Setting the mean nearest-neighbour distance of TiTaO4 (Cmmm) by varying the biaxial strain in the (100) plane

For TiTaO4 (Cmmm), we look for the biaxial strain in the (100) plane that brings the mean nearest-neighbour distance to 1.990 Å, within 0.001 Å. The runs are done with PBEsol in VASP. Runs can only be done at -1, -0.5, 0, +0.5 and +1 %. Nothing in between is available.

We start at 0 % and obtain 1.997 Å. We know that stretching a crystal usually moves its atoms apart. With the value so far too high, the next setting to try is -1 %. It gives 1.982 Å. From a linear estimate through the last two points, the target lies near -0.47 %. The closest available setting, -0.5 %, yields 1.990 Å. This meets the tolerance, which ends the search after three runs.